Matching the density of Ni3Sb (Pmmn) to a target value through the strain along [001] under uniaxial stress

For Ni3Sb (Pmmn), the strain along [001] under uniaxial stress giving a density of 10.005 g/cm³ (within 0.006 g/cm³) is determined by a series of PET-OMAD-S runs in UPET. Calculations are available for -2, -1, 0, +1 and +2 % only.

At +1 %, the first run yields 9.921 g/cm³. The result is too low, and stretching a crystal usually lowers its density. The next setting is therefore −1 %, for which 9.977 g/cm³ is obtained. The target is estimated at about −2.0 % by a straight line through the last two points. A run at −2 %, the nearest available setting, gives 10.001 g/cm³. The target of 10.005 g/cm³ is met within the tolerance, and the search is stopped.